### Tuning the volume per atom of LaInN2 (P4/mmm) by pressure

This search seeks the pressure for which LaInN2 (P4/mmm) has a volume per atom of 15.70 Å³, with a tolerance of 0.06 Å³. Each run is an r2SCAN calculation performed in VASP 6.6.1. Calculations are available only at the following settings: 0, 3, 6 and 12 GPa.

The initial setting is 0 GPa. This gives 16.01 Å³. The result up to this point is too high. Given that pressure lowers the volume per atom, the setting 6 GPa is examined next. It gives 15.37 Å³. According to a linear estimate based on the last two runs, the target should be met at about 2.9 GPa. At 3 GPa, the nearest setting that can be used, the result is 15.67 Å³. The result at 3 GPa, 15.67 Å³, is sufficiently close to 15.70 Å³. In total, three runs were needed.